This memo tracks a search on Co4NiSi10 (Immm). The pressure is varied until the mean nearest-neighbour distance is 2.2751 Å within 0.0010 Å. All runs use r2SCAN in VASP 6.6.1. Results can be obtained only for 0, 2, 4 and 8 GPa.

At 0 GPa, the first calculation gives 2.2902 Å.

It is known that pressure usually brings the atoms closer together. The value is too high, so 2 GPa is the next setting. It gives 2.2827 Å.

A linear estimate puts the target near 4.0 GPa. The run at 4 GPa, the nearest available, gives 2.2757 Å.

This falls within the tolerance, and the search is done.